To find a crystal with a maximum zone-centre phonon frequency without LO shift of 365 cm⁻¹, within 20 cm⁻¹, candidates from a set of 12 crystals that contain lead are calculated one by one. The calculations use MACE-MPA-0 in MACE 0.3.16. The table below lists the bulk modulus of each candidate, taken from earlier calculations.

```
candidate             bulk modulus (GPa)
Ge3PbTeSe3 (P4/mmm)                 50.8
AlAg6Pb (Pmm2)                      66.5
ZrPbSeO2 (P4/mmm)                  101.0
Sr2SnPbO6 (Fm-3m)                  129.2
GePb6C5 (P31m)                      69.2
ZnPbTe2 (R-3m)                      45.4
Si2Ge2PbC (Imm2)                    41.8
Sn2Pb2Te3Se (P4/mmm)                38.9
HfTi2Pb3O9 (P-3m1)                 128.2
BaPbSO2 (P4/mmm)                    48.7
LiAu2Sn2Pb (R3m)                    47.7
CdPb2Se3 (P-3m1)                    48.1
```

The choice of candidates is guided by earlier results for crystals that contain lead. In these, a higher bulk modulus has mostly come with a higher maximum zone-centre phonon frequency without LO shift. The search starts with AlAg6Pb, whose maximum zone-centre phonon frequency without LO shift turns out to be 184 cm⁻¹. The last result is too low, so a crystal with a higher bulk modulus is next: ZrPbSeO2, whose bulk modulus is 101.0 GPa. It gives 359 cm⁻¹. It matches the target of 365 cm⁻¹, so the search ends here.